The aim here is to identify, among 11 strontium-doped crystals, a crystal whose substitution energy equals 1.1 eV within 0.1 eV. Candidates are calculated one after another with PBE in VASP.

The change in volume per atom of each candidate is known from earlier calculations and is listed below.

```
candidate  crystal structure                      defect  change in volume (%)
LaRu2P2               I4/mmm  Sr-doped, cell of 25 atoms                   0.7
Ca2Sn                   Pnma  Sr-doped, cell of 24 atoms                   0.5
La3Si2                P4/mbm  Sr-doped, cell of 30 atoms                   0.5
Ba5Si3                P4/ncc  Sr-doped, cell of 32 atoms                  -0.7
NaMo3Se3              P6_3/m  Sr-doped, cell of 28 atoms                  -0.5
YB2C2                 P4/mbm  Sr-doped, cell of 40 atoms                   1.9
YGa5Co                P4/mmm  Sr-doped, cell of 28 atoms                   2.1
BaPtP                  P2_13  Sr-doped, cell of 24 atoms                  -0.8
CaB6                   Pm-3m  Sr-doped, cell of 56 atoms                   0.5
YB6                    Pm-3m  Sr-doped, cell of 56 atoms                   0.8
YSb                rock salt  Sr-doped, cell of 32 atoms                   1.3
```

For strontium-doped crystals, earlier results suggest that a larger change in volume per atom usually accompanies a higher substitution energy, and the candidates are chosen with this in mind.

For Sr-doped CaB6, the first candidate, the calculation yields -0.3 eV. To raise the result, the search moves to a larger change in volume per atom, selecting Sr-doped YGa5Co (2.1 %). The value obtained is 1.5 eV. On a linear estimate, the target should be met at a change in volume per atom near 1.7 %. Sr-doped YB2C2, with a change in volume per atom of 1.9 %, is the nearest of the remaining crystals and gives 1.0 eV. This crystal thus satisfies the criterion, and the search ends here.